For HfSO5 (Pnma), we look for the share of S replaced by Te giving a formation energy of -2.0650 eV/atom, accepting results within 0.0200 eV/atom. The calculations use PBE in VASP. The workflow supports runs at the following settings only: 0, 25, 50 and 75 %.

The first run, at 75 %, gives -1.9869 eV/atom. The first run used a setting at the end of the available range, and its result was too high. Only settings on one side therefore remain, and the next to try is 50 %, which gives -2.0583 eV/atom. With this value inside the tolerance, the workflow finishes.